# Search for the strain along [001] under uniaxial stress that gives GeS (Pnma) the wanted transverse strain

At which strain along [001] under uniaxial stress does the transverse strain of GeS (Pnma) reach −0.5 %, within 0.1 %? This was determined with rev-vdW-DF2 calculations in VASP 6.6.1. At -2, -1, +1 and +2 %, and at no other setting, runs could be performed.

At +1 %, the initial value is −0.2 %. So far the result is too high, and a crystal that is stretched in one direction usually shrinks across it. The search therefore moves to +2 %, where the value is −0.5 %. With this value inside the tolerance, the search is complete.